The question is at which biaxial strain in the (0001) plane the density of YSi2 (P6/mmm) reaches 4.290 g/cm³, within 0.010 g/cm³. I answer it with PBEsol calculations in Quantum ESPRESSO. The protocol allows runs at 0, +1, +2 and +3 % and at no other settings.

My first calculation is at +1 %, with a result of 4.263 g/cm³.
The last run left the value too low. Given that stretching a crystal usually lowers its density, the next setting should be 0 %. With it I get 4.319 g/cm³.
The search ends without a match. Neighbouring settings 0 % and +1 % bracket the target of 4.290 g/cm³, yet both results stay outside the tolerance. I record +1 % as the closest, with 4.263 g/cm³, and note that linear interpolation puts the target at about +0.5 %.